Runs with PBE+D3(BJ) in the unnamed code are used to find the biaxial strain in the (0001) plane at which W4TeSe7 (P3m1) reaches a mean nearest-neighbour distance of 2.533 Å. A deviation of up to 0.001 Å is accepted. Calculations are available only at -3.6, -2.4, -1.2 and 0 %.

Run 1 is at 0 % and gives 2.551 Å. A result that is too high calls for a change of setting. The change is chosen because stretching a crystal usually moves its atoms apart. -1.2 % is taken next. It yields 2.544 Å.

By a straight line through the last two results, the target lies at about -3.1 %. Of the available settings, -3.6 % is nearest. It yields 2.532 Å. The result matches the target of 2.533 Å within the tolerance. No further run is needed.